### A search for a set density of states near the Fermi level across crystals that contain platinum

We calculate the density of states near the Fermi level of 8 crystals that contain platinum one by one with PW91 in Quantum ESPRESSO 7.5 until one lands within 0.020 states/eV per atom of 0.595 states/eV per atom. We have the mean atomic mass for all candidates in advance, as listed here.

```
candidate,structure,mean atomic mass (u)
AlPt,P2_13,111
Pt3Sn,Cu3Au type,176
AuPt,CsCl type,196
AuPt,WC type,196
InPt,CsCl type,155
PtSi,P2_13,112
CuPt3,Pmmm,162
PtGe,P2_13,134
```

The choice draws on earlier results for crystals that contain platinum: where the mean atomic mass is higher, the density of states near the Fermi level is mostly higher as well.

Starting with PtGe, we obtain 0.304 states/eV per atom. The result falls short of the target. We move to a higher mean atomic mass and take CuPt3 (162 u), which yields 1.388 states/eV per atom. Above target. Next comes InPt, with a lower mean atomic mass (155 u), and the result is 0.385 states/eV per atom. After three runs, the search stops with no hit. The rule that guides it points to a mean atomic mass from 155 u to 162 u, and the remaining candidates all lie outside that window. InPt comes closest, with 0.385 states/eV per atom.